This search asks which of 9 crystals of space group F-43m that contain ruthenium has a maximum atomic spin moment of 2.051 μB, within 0.050 μB. We calculate the maximum atomic spin moment with r2SCAN in VASP 6.6.1, one candidate at a time. The crystal structures come from an earlier relaxation with PBEsol. Earlier calculations give the density of states near the Fermi level of each candidate, listed below.

| candidate | DOS within 0.2 eV of the Fermi level (states/eV per atom) |
|---|---|
| HfCoNiRu | 0.4 |
| TaCoNiRu | 0.9 |
| CoNiCuRu | 0.5 |
| KLaZrRuO6 | 0.2 |
| KLaHfRuO6 | 0.2 |
| KLaNbRuO6 | 0.3 |
| SrCaTaRuO6 | 0.3 |
| MnCoRuSi | 0.4 |
| TiCoNiRu | 0.4 |

For crystals of space group F-43m that contain ruthenium, earlier results link a higher density of states near the Fermi level to a larger maximum atomic spin moment in most cases, and the choice of the next candidate follows this trend.

The search begins with KLaZrRuO6, which gives 1.452 μB.

That is too low, so the next candidate has a higher density of states near the Fermi level: HfCoNiRu, at 0.4 states/eV per atom. It gives 2.075 μB.

That matches the target of 2.051 μB within the tolerance, and the search ends after two runs.